The task: find which of 12 films that contain oxygen reaches an ionisation energy of 6.53 eV, within 0.20 eV, calculating one candidate at a time with HSE03 in the unnamed plane-wave code. Before these calculations, all structures had been relaxed with PBEsol. The table lists the band gap of each candidate from earlier calculations.

| candidate | crystal structure | film | band gap (eV) |
|---|---|---|---|
| SnO2(010) | Pbca | 4.8 Å | 3.70 |
| ZrSeO(001) | P2_13 | 11.6 Å | 2.13 |
| Li2NbBiO6(11-20) | R-3 | 10.4 Å | 2.03 |
| YNbO4(100) | P2_1 | 5.1 Å | 3.92 |
| Li2VAlO4(100) | – | 10 Å, V at the surface | 2.65 |
| ScZnGaO4(11-20) | R3m | 6.5 Å | 4.10 |
| Li10V3Al5Co2O20(100) | – | 10 Å, Co at the surface | 0.38 |
| MgCdO2(10-10) | R-3m | 3.6 Å | 1.45 |
| TiO2(110) | P4_2/mnm | 9.7 Å | 2.64 |
| ZrTiO4(100) | Pmn2_1 | 3.9 Å | 5.66 |
| MgZn2CuO4(110) | – | 8 Å, Mg at the surface | 2.78 |
| NbVO5(010) | Cm | 3.7 Å | 3.48 |

Among films that contain oxygen, a larger band gap mostly goes with a higher ionisation energy, according to earlier results. The search uses this. The search starts with SnO2(010): 9.26 eV. This is more than the target, which points toward a smaller band gap. MgCdO2(10-10), with 1.45 eV, gives 5.50 eV. A linear estimate from the last two results points to a band gap of about 2.07 eV. The nearest remaining candidate is Li2NbBiO6(11-20), at 2.03 eV, which gives 8.06 eV. After three runs, the search ends without a match. The band gap sought lies between 1.45 eV and 2.03 eV, and none of the remaining candidates has a value there. The nearest was MgCdO2(10-10)'s, at 5.50 eV.